A target formation energy among crystals of space group R3

We are looking for a crystal among 11 crystals of space group R3 whose formation energy is -1.63 eV/atom to within 0.05 eV/atom. The formation energy is calculated for one candidate after another, using PBEsol in SIESTA.

Earlier calculations already give the volume per atom of each candidate, as listed in the following table.

| candidate | volume per atom (Å³) |
|---|---|
| Hf3Si3N8 | 11.550 |
| GaCuSi2O6 | 9.005 |
| Hf2InCuO6 | 12.370 |
| ZnCuPb2O6 | 12.176 |
| InAu4Bi | 20.413 |
| LaRu2SbO6 | 11.915 |
| Ti2RuBiO6 | 11.384 |
| GaIn3O6 | 12.152 |
| Al4Ni3Pt | 12.744 |
| MnFeBiSbO6 | 11.713 |
| Al4NiPt3 | 13.992 |

Our choice was guided by earlier results for crystals of space group R3, which show that those with a larger volume per atom mostly also have a higher formation energy.

We begin the search with Al4Ni3Pt and obtain a formation energy of -0.74 eV/atom. Since we are above the target, we look for a smaller volume per atom. For Ti2RuBiO6 it is 11.384 Å³, and the result is -2.06 eV/atom. If the result changes linearly with the volume per atom through the last two points, the target lies at about 11.827 Å³. We therefore take LaRu2SbO6, whose volume per atom of 11.915 Å³ is the closest left, and get -1.66 eV/atom. With this result the crystal meets the requirement, and the search stops.